Among 11 crystals of four elements we look for a crystal whose mean nearest-neighbour distance is 2.11 Å to within 0.02 Å. Each candidate is calculated separately with PBE, using Quantum ESPRESSO.

The mean atomic mass of each candidate is already known and listed below.

| candidate | mean atomic mass (u) |
|---|---|
| ZrHf2CN2 (P-3m1) | 81 |
| La2YTi3O9 (P-3m1) | 44 |
| La2ZnNiS6 (R-3) | 59 |
| TiTaAlMo (F-43m) | 88 |
| Ga2In3AsP4 (R3m) | 68 |
| SrSc2TiO6 (R32) | 32 |
| Li5CuSO2 (P4/mmm) | 18 |
| Sr2TiNbS6 (P4/mmm) | 51 |
| TiNi3Cu3W (Pmm2) | 75 |
| Ca2ScNbO6 (P4/mmm) | 31 |
| YSc2AlN4 (I4/mmm) | 33 |

For crystals of four elements, earlier results indicate that a higher mean atomic mass mostly goes with a larger mean nearest-neighbour distance. The search uses this relation.

First, Sr2TiNbS6 is calculated, with a mean nearest-neighbour distance of 2.58 Å. Since the value exceeds the target, we turn to a crystal with a lower mean atomic mass, Li5CuSO2 (18 u). Its result is 1.98 Å. The last two points, taken on a straight line, give about 25 u as the mean atomic mass for the target. The nearest remaining crystal is Ca2ScNbO6, at 31 u, and it yields 2.12 Å. With a result this close to 2.11 Å, this crystal is the one looked for, and the search is complete.